The task: find, among 16 crystals that contain aluminium, a crystal whose maximum zone-centre phonon frequency without LO shift is 408.0 cm⁻¹ within 20.0 cm⁻¹. We run PET-OMat-S in UPET, one candidate at a time.

We already have the mean nearest-neighbour distance for all candidates from earlier calculations. Here they are.

```json
[
  {"candidate": "Mg2AlCuTe4", "structure": "I-42m", "mean nearest-neighbour distance (Å)": 2.683},
  {"candidate": "CaLaAl8", "structure": "Cmmm", "mean nearest-neighbour distance (Å)": 2.758},
  {"candidate": "AlInB2N4", "structure": "P3m1", "mean nearest-neighbour distance (Å)": 1.702},
  {"candidate": "Al2MoB2", "structure": "Imm2", "mean nearest-neighbour distance (Å)": 2.031},
  {"candidate": "Y3Sc4AlN8", "structure": "Pm", "mean nearest-neighbour distance (Å)": 2.224},
  {"candidate": "Al6CoAu", "structure": "P-6m2", "mean nearest-neighbour distance (Å)": 2.485},
  {"candidate": "Al2In3P5", "structure": "I-4m2", "mean nearest-neighbour distance (Å)": 2.483},
  {"candidate": "TiTaAl2", "structure": "P4/mmm", "mean nearest-neighbour distance (Å)": 2.834},
  {"candidate": "Sc2Al2Sn", "structure": "P4/mbm", "mean nearest-neighbour distance (Å)": 2.735},
  {"candidate": "TiAlIrRu", "structure": "P4mm", "mean nearest-neighbour distance (Å)": 2.626},
  {"candidate": "AlGa2Sb3", "structure": "Imm2", "mean nearest-neighbour distance (Å)": 2.691},
  {"candidate": "Sc2AlGa3N6", "structure": "P2/m", "mean nearest-neighbour distance (Å)": 2.131},
  {"candidate": "TiTaAlRu", "structure": "Pmmm", "mean nearest-neighbour distance (Å)": 2.709},
  {"candidate": "Zn2AlCuSe4", "structure": "I-42m", "mean nearest-neighbour distance (Å)": 2.443},
  {"candidate": "AlCuRu2", "structure": "Heusler", "mean nearest-neighbour distance (Å)": 2.585},
  {"candidate": "Al3Ga4As7", "structure": "R3m", "mean nearest-neighbour distance (Å)": 2.485}
]
```

Earlier results for crystals that contain aluminium show that those with a larger mean nearest-neighbour distance mostly have a lower maximum zone-centre phonon frequency without LO shift. We use this to choose the next candidate.

The first calculation, for Al2MoB2, gives a maximum zone-centre phonon frequency without LO shift of 841.8 cm⁻¹.

Above the target, so a larger mean nearest-neighbour distance is next: AlCuRu2 with 2.585 Å. Result: 316.1 cm⁻¹.

Since that is too low, we choose Al2In3P5, with a smaller mean nearest-neighbour distance of 2.483 Å, and obtain 418.4 cm⁻¹.

The search stops with this crystal, since it is the one we were looking for.